## Setting biaxial strain in the (0001) plane so that GaN (wurtzite) has the wanted minimum direct gap

Question: at which biaxial strain in the (0001) plane does the minimum direct gap of GaN (wurtzite) reach 2.185 eV, within 0.008 eV? Answered with r2SCAN calculations in GPAW. The available settings are -0.5, 0, +0.5 and +1 %, and no runs can be made at other values.

The first run, at 0 %, gives 2.316 eV.

Above target. To find the direction, a second run at +1 %: 2.180 eV.

This meets the target within the tolerance, and no further runs are needed.

An interpolation between runs gives about +0.963 % for exactly 2.185 eV.